Which of 12 crystals of four elements has a mean nearest-neighbour distance of 2.9905 Å, within 0.0300 Å? The mean nearest-neighbour distance was calculated with r2SCAN in VASP, one candidate at a time.

For each candidate the mean atomic mass is already known. It is listed here.

| candidate | structure | mean atomic mass (u) |
|---|---|---|
| Na4SrCS | P-6m2 | 31.95 |
| LaMgAlO4 | I4mm | 36.31 |
| VCu3SeS3 | R3m | 52.09 |
| Pb6Te3SeS2 | Cm | 147.42 |
| MgFe4NiO8 | R3m | 31.03 |
| RbSn2N3O12 | R-3 | 30.94 |
| Sr2HfGeO6 | Fm-3m | 52.24 |
| TaNb2VO8 | Cmm2 | 45.47 |
| ZnCdHg2Te4 | Pmm2 | 136.17 |
| AlInCo4B4 | Cmmm | 42.08 |
| Al2Ga5As4P3 | R3m | 56.80 |
| AlCuAgPt | Pmmm | 98.37 |

Within crystals of four elements, the mean atomic mass and the mean nearest-neighbour distance have mostly risen together in earlier results: a higher mean atomic mass, a larger mean nearest-neighbour distance. That helps decide where to look. A first calculation for AlInCo4B4 yields a mean nearest-neighbour distance of 2.0010 Å. The result lies below the target. We therefore moved to a higher mean atomic mass and tried Pb6Te3SeS2 (147.42 u), which gives 2.9969 Å. That settles it. This crystal is the one looked for, after two runs in total.